# Searching among crystals of four elements for a target maximum zone-centre phonon frequency without LO shift

Using LDA in the unnamed code, we calculate the maximum zone-centre phonon frequency without LO shift of 12 crystals of four elements one at a time until one comes to 618.21 cm⁻¹, within 20.00 cm⁻¹.

We already have the mean nearest-neighbour distance for each candidate from previous calculations:

```
candidate  structure  mean nearest-neighbour distance (Å)
NbPtSe2S2       P2/m                               2.4467
GaBiTeO2        I4mm                               2.3207
TiRuPb2O6     P4/mmm                               2.0903
AlBiTeO2        I4mm                               2.2356
ZrTaSiN          R3m                               2.2940
AlGa3SbN3       Pmm2                               2.0084
MnGaNiRh        Pmmm                               2.5178
Lu3GaInN5        R3m                               2.2698
InNiCuPd        Pmmm                               2.6178
Ti4VCrC4        C2/m                               2.0390
ZnCdTeSe         R3m                               2.5536
Li2TaNbO6         C2                               1.9634
```

The choice is guided by what earlier results show for crystals of four elements, namely that a larger mean nearest-neighbour distance mostly comes with a lower maximum zone-centre phonon frequency without LO shift.

The search begins with TiRuPb2O6, which gives 750.27 cm⁻¹.

That is too high, so next we take a crystal with a larger mean nearest-neighbour distance: AlBiTeO2, whose mean nearest-neighbour distance is 2.2356 Å. It gives 622.70 cm⁻¹.

The search is therefore over: this crystal meets the requirement.